### Screening crystals that contain aluminium for a given band gap

Which of 10 crystals that contain aluminium has a band gap of 2.09 eV, within 0.09 eV? I calculate the band gap one candidate at a time with G0W0@PBEsol in VASP 6.6.1. Structures had been relaxed with PBEsol prior to these runs. Below, I list the known mean atomic mass of every candidate.

| candidate | mean atomic mass (u) |
|---|---|
| Al2GaSbAs2 (Imm2) | 65.9 |
| AlIn3P4 (P-4m2) | 61.9 |
| AlGa3SbP3 (R3m) | 56.4 |
| Al2Ga2SbAs3 (P-4m2) | 67.5 |
| AlGa3P4 (Amm2) | 45.0 |
| VAlO4 (P-42_1m) | 23.7 |
| ScAlGa2N4 (P-4m2) | 33.4 |
| YScAl2N4 (C2/m) | 30.5 |
| ScAl2B3N6 (P31m) | 17.9 |
| AlGaSbAs (R3m) | 73.3 |

Guide for the choice: in earlier results for crystals that contain aluminium, crystals with a higher mean atomic mass have mostly had a smaller band gap.

1. The search begins with Al2Ga2SbAs3, with a band gap of 1.36 eV.
2. Below the target, so the next candidate should have a lower mean atomic mass. AlGa3SbP3, at 56.4 u, gives 0.93 eV.
3. Against the rule of thumb, AlGa3SbP3 moved the value away from the target. The mean atomic mass does not decide everything. Since the value falls short, I move to a lower mean atomic mass and choose ScAlGa2N4 (33.4 u). The result is 3.44 eV.
4. From a straight line through the two latest results, the target lies near a mean atomic mass of 45.8 u. AlGa3P4, with 45.0 u, is closest and gives 2.10 eV.

This crystal fits the requirement. Search complete.